**Which of the crystals of space group C2/m has the mean nearest-neighbour distance I need**

The question is which of 12 crystals of space group C2/m has a mean nearest-neighbour distance of 1.7227 Å, within 0.0500 Å. I calculated candidates one at a time using PBEsol in GPAW.

This table gives the mean atomic mass of each candidate, known before the search.

| candidate | mean atomic mass (u) |
|---|---|
| Bi4N3F3 | 93 |
| HfV3O8 | 38 |
| Al6Ni5Pd | 47 |
| Na2LiY3S6 | 43 |
| Si2GeC3 | 27 |
| Tl2BiSbSe4 | 132 |
| InPb | 161 |
| Ti2NbMoS8 | 45 |
| Hf4CdPt | 170 |
| MnH4Cl2O2 | 18 |
| Pt3SnTe8 | 144 |
| Ge5Se3S2 | 66 |

For crystals of space group C2/m, earlier results point to a pattern: a higher mean atomic mass usually comes with a larger mean nearest-neighbour distance. That is what I went by here.

The search starts at Bi4N3F3, whose mean nearest-neighbour distance is 2.3161 Å. That is too high, so next is a crystal with a lower mean atomic mass: HfV3O8, with 38 u. It gives 1.9289 Å. To bring the value down I chose MnH4Cl2O2, with a lower mean atomic mass (18 u). It gives 1.3701 Å. Linear estimate: mean atomic mass of about 31 u. Nearest candidate left: Si2GeC3 (27 u), result 1.7531 Å. This crystal is the match, and the search is finished after four runs.